Choice of biaxial strain in the (10-10) plane for a target volume per atom in ZnO (wurtzite)

Problem: at which biaxial strain in the (10-10) plane does the volume per atom of ZnO (wurtzite) reach 11.492 Å³, within 0.020 Å³? Calculations with SCAN+rVV10 in VASP 6.6.1 answer this. The set of settings for which results can be obtained is limited to -2.4, -1.2, 0, +1.2 and +2.4 %.

At +1.2 %, the first run yields 11.845 Å³. With the value too high, the next setting is chosen on the side indicated by physics: stretching a crystal usually gives it more volume. This gives 0 %, with the result 11.735 Å³. From the last two runs, a straight line puts the target near -2.7 %. Taking the closest setting, -2.4 %, gives 11.480 Å³. The deviation from the target 11.492 Å³ is within the tolerance. The search ends here.